From 10 films with (11-20) faces that contain selenium, a crystal with a band gap of 1.29 eV, within 0.08 eV, is to be found. Candidates are calculated singly with PBEsol in the unnamed plane-wave code.

For each candidate, the mean nearest-neighbour distance from previous calculations is shown in the table below.

```json
[
  {"candidate": "Zn5Se2S3(11-20)", "crystal structure": "R3m", "film": "7.7 Å", "mean nearest-neighbour distance (Å)": 2.29},
  {"candidate": "InHgPSe(11-20)", "crystal structure": "R3m", "film": "6.3 Å", "mean nearest-neighbour distance (Å)": 2.51},
  {"candidate": "Mg2Zn2SeS3(11-20)", "crystal structure": "P3m1", "film": "3.9 Å", "mean nearest-neighbour distance (Å)": 2.30},
  {"candidate": "Zn4SeS3(11-20)", "crystal structure": "P3m1", "film": "5.7 Å", "mean nearest-neighbour distance (Å)": 2.28},
  {"candidate": "Hg5Te2Se2S(11-20)", "crystal structure": "R3m", "film": "6.6 Å", "mean nearest-neighbour distance (Å)": 2.62},
  {"candidate": "ZnInAsSe(11-20)", "crystal structure": "R3m", "film": "8.3 Å", "mean nearest-neighbour distance (Å)": 2.47},
  {"candidate": "Zn2Cd2SeS3(11-20)", "crystal structure": "R3m", "film": "4.0 Å", "mean nearest-neighbour distance (Å)": 2.34},
  {"candidate": "ZnAl4As4Se(11-20)", "crystal structure": "R3m", "film": "6.0 Å", "mean nearest-neighbour distance (Å)": 2.42},
  {"candidate": "Mg4Se3S(11-20)", "crystal structure": "P-6m2", "film": "6.7 Å", "mean nearest-neighbour distance (Å)": 2.52},
  {"candidate": "NaAuSe(11-20)", "crystal structure": "P6_3/mmc", "film": "6.6 Å", "mean nearest-neighbour distance (Å)": 2.61}
]
```

Earlier results for films with (11-20) faces that contain selenium show that those with a larger mean nearest-neighbour distance mostly have a smaller band gap. This is used to guide the choice of candidates.

InHgPSe(11-20) is calculated first, giving 1.03 eV.

The result is too low. ZnInAsSe(11-20), whose mean nearest-neighbour distance is smaller at 2.47 Å, follows and gives 1.27 eV.

The crystal sought is thus identified after two runs.